We search 11 crystals of space group R-3m for a crystal whose density is 4.559 g/cm³ to within 0.300 g/cm³. Each candidate is calculated separately with PET-OMat-S, using UPET. We already have the mean atomic mass for each crystal, as follows.

```
candidate,mean atomic mass (u)
W4Mo,166
Fe3Bi3S8,75
CaCo4O8,31
Li2Mn3NiO8,26
Zr2Hf2CN3,74
Ta2Nb2WGe5,109
Ba2TeS,109
Ti3Mo2N5,41
CoNi6Pt,76
FeNiO2,37
Al2AsP,40
```

Earlier results for crystals of space group R-3m show that those with a higher mean atomic mass mostly have a higher density, and we use this to guide the choice. First, Li2Mn3NiO8 is calculated, with a result of 4.248 g/cm³. Because the last result is too low, the next choice is CaCo4O8, a crystal with a higher mean atomic mass (31 u). It gives 4.416 g/cm³. CaCo4O8 meets the target with 4.416 g/cm³, after two runs.